# Finding the thickness of a film with (0001) faces that gives TaMo4 (R-3m) a set density of states near the Fermi level

We calculate the density of states near the Fermi level of TaMo4 (R-3m) with PBEsol in Quantum ESPRESSO at several values of the thickness of a film with (0001) faces until it equals 0.708 states/eV per atom within 0.020 states/eV per atom. The available settings are 4.6, 9.1, 13.7 and 18.2 Å, and no others.

The run at 9.1 Å comes out at 0.787 states/eV per atom. Too high, and one run shows no direction, so a second run follows at 4.6 Å: 1.172 states/eV per atom.

Reversing direction, the run at 13.7 Å gives 0.720 states/eV per atom. The result is close enough to 0.708 states/eV per atom, so the search is complete after three runs.